Screening crystals that contain tantalum for a given bulk modulus

The goal is a crystal with a bulk modulus of 259.9 GPa. A deviation of up to 5.0 GPa is accepted. There are 11 crystals that contain tantalum to choose from. We calculate them one by one with PET-OMAD-S in UPET.

For each candidate, the formation energy is known from earlier work. The table collects these results.

```
candidate  structure  formation energy (eV/atom)
Ta2AlGe         Immm                      -0.155
TaNbIr6        Fm-3m                      -0.648
TiTa2B6         R-3m                      -0.885
Ta3VW2N6        Pmm2                      -1.049
TaNbP2          R-3m                      -0.593
TiTa2Ru3      P4/mmm                      -0.459
Hf2TaC3        P-3m1                      -0.953
ZrTaC2        P4/mmm                      -0.851
TaNbW2          C2/m                      -0.033
Ta2Nb2VN5       C2/m                      -1.149
TaNbC2            Cm                      -0.664
```

Earlier work on crystals that contain tantalum shows a trend. A higher formation energy mostly comes with a lower bulk modulus. The next candidate is chosen with this in mind.

1. TaNbP2 is calculated first. It gives 186.5 GPa.
2. This lies below the target. We therefore try Ta3VW2N6, whose formation energy is lower, at -1.049 eV/atom. Its result is 335.2 GPa.
3. A linear estimate from the last two results points to a formation energy near -0.818 eV/atom. The closest remaining candidate is ZrTaC2 (-0.851 eV/atom). Its result is 261.8 GPa.

This meets the target of 259.9 GPa, so the search ends here.